**Selecting from films with (11-20) faces by ionisation energy**

Runs with r2SCAN in the unnamed plane-wave code are used to find a crystal with an ionisation energy of 4.525 eV, within 0.200 eV. There are 11 films with (11-20) faces to choose from, and they are calculated one at a time.

For each candidate, the band gap is already known from previous calculations. The table collects these values.

```
candidate         crystal structure    film  band gap (eV)
Li2SnN2(11-20)                P-3m1   6.5 Å            1.1
Sr2Au2AsP(11-20)              P-6m2  11.0 Å            0.2
SnPbSe2(11-20)                 R-3m  17.3 Å            0.8
Cs4CdAsP(11-20)                 R3m  15.5 Å            0.7
Y3AlN4(11-20)                  R-3m   6.7 Å            1.3
GaBiTeO6(11-20)                P312   5.2 Å            2.7
Ga2InAs2P(11-20)               P3m1   8.2 Å            1.5
Al2O3(11-20)                    R-3   4.8 Å            4.2
MgBe2As2(11-20)               P-3m1   3.8 Å            2.2
AlGa2AsP2(11-20)               P3m1   5.9 Å            0.7
NaCoO2(11-20)                  R-3m   5.8 Å            0.5
```

Among films with (11-20) faces, a larger band gap mostly goes with a higher ionisation energy. The search uses this to pick candidates.

The first candidate is MgBe2As2(11-20). Its ionisation energy comes out as 5.537 eV. The target is lower than this. A smaller band gap is needed. Ga2InAs2P(11-20), with 1.5 eV, yields 5.285 eV. This result is too high. A crystal with a smaller band gap is therefore next. This is SnPbSe2(11-20), with a band gap of 0.8 eV. It gives 4.516 eV. This is within the tolerance. This crystal is the one sought.